Finding the pressure that gives Sb2Te2S (R3m) a target lattice parameter a

We want the lattice parameter a of Sb2Te2S (R3m) to come to 4.1571 Å, give or take 0.0060 Å, and we look for the pressure that does this. Each run is a PBE+D3 calculation in CP2K 2026.2. We can only run the calculation at the following settings: 0, 1.5, 3 and 6 GPa.

The first run, at 0 GPa, gives 4.2220 Å. The current value is too high, and since pressure usually shortens the lattice parameters, we choose 3 GPa for the next run. It yields 4.1540 Å. At 3 GPa we get 4.1540 Å, which meets the target of 4.1571 Å. The search took two runs. An interpolation between the runs puts exactly 4.1571 Å at roughly 2.86 GPa.